Calculations with LDA in VASP are used to find the biaxial strain in the (100) plane at which the density of Co3Rh (P2_1/m) equals 10.949 g/cm³ to within 0.020 g/cm³. Within this work, runs are possible at -4.5, -3, -1.5 and 0 % and at no other settings.

Starting at 0 %, the calculation gives 10.624 g/cm³.

It is known that stretching a crystal usually lowers its density. With the present value too low, the next run therefore uses −1.5 %, which yields 10.794 g/cm³.

The last two runs, joined by a straight line, place the target at about −2.9 %. At −3 %, the nearest setting to that, the result is 10.960 g/cm³.

Here the tolerance is met, and the search stops after three runs in total.

Gathered here, in order of execution, are all the runs discussed in the preceding paragraphs.

```json
[
  {"strain (%)": 0, "density (g/cm³)": 10.624},
  {"strain (%)": -1.5, "density (g/cm³)": 10.794},
  {"strain (%)": -3, "density (g/cm³)": 10.960}
]
```